For V3Pb (P6_3/mmc), the biaxial strain in the (0001) plane is sought that yields a strain normal to the plane of 0.315 %, with a tolerance of 0.070 %. Answers are obtained from r2SCAN calculations carried out with VASP. The available runs are restricted to settings of -1, -0.5, +0.5 and +1 %.

An initial calculation at +0.5 % yields −0.331 %. The value obtained so far is too low. Since a crystal that is stretched in a plane usually gets thinner across it, the next run used −1 %, which gave 0.740 %. A linear estimate based on the last two runs places the target near −0.40 %. The closest available setting is −0.5 %, which yields 0.364 %. With this result inside the tolerance, the search is complete after three runs in total.

A summary of all runs, arranged in the order in which they were made, is provided below.

```
strain (%)  normal strain (%)
0.5                    −0.331
−1                      0.740
−0.5                    0.364
```